For ZnCd3Te4 (Cm), the thickness of a film with (010) faces is varied until the electron affinity is within 0.020 eV of 3.370 eV. The runs use r2SCAN in VASP 6.6.1. The calculations use geometries relaxed earlier with PBEsol. Only the following settings can be computed: 4.5, 6.8, 9 and 11.3 Å.

A first run at 4.5 Å yields 2.958 eV.

Starting from an extreme setting gave a value that is too low. That leaves settings on one side only, and the next run, with 9 Å, gives 3.371 eV. With this result the target of 3.370 eV is met within the tolerance, after two runs in total.